The task is to find a crystal among 15 crystals of space group P6_3/mmc whose elastic constant C33 is 98.28 GPa. A deviation of 10.00 GPa is allowed. We calculate one candidate after another with SevenNet-0 in SevenNet 0.13.0. We start from known values. The table shows the mean nearest-neighbour distance of each candidate, taken from earlier calculations.

```
candidate	mean nearest-neighbour distance (Å)
Ti2Mo2SiC3	2.19
VMo2N	2.29
LiTaSe2	2.65
LaCuO2	1.97
Na2Te	3.20
Zn3Al	2.69
Ti3Al3C5	2.05
Al	2.85
Mo3Sn	2.75
AlInTe3	2.81
Hf2GaC	2.45
Zr2TeC	2.53
Mg4ScAlO7	1.97
MnNi2Sb	2.53
Zr2CO	2.31
```

Earlier results for crystals of space group P6_3/mmc show a trend. Those with a larger mean nearest-neighbour distance mostly have a lower elastic constant C33. We use this to choose the next candidate.

1. We start with MnNi2Sb. The result is 125.64 GPa.
2. Too high. We move to a larger mean nearest-neighbour distance and choose LiTaSe2 (2.65 Å). The result is 94.32 GPa.

The value agrees with 98.28 GPa within the tolerance. So this crystal is the one we wanted.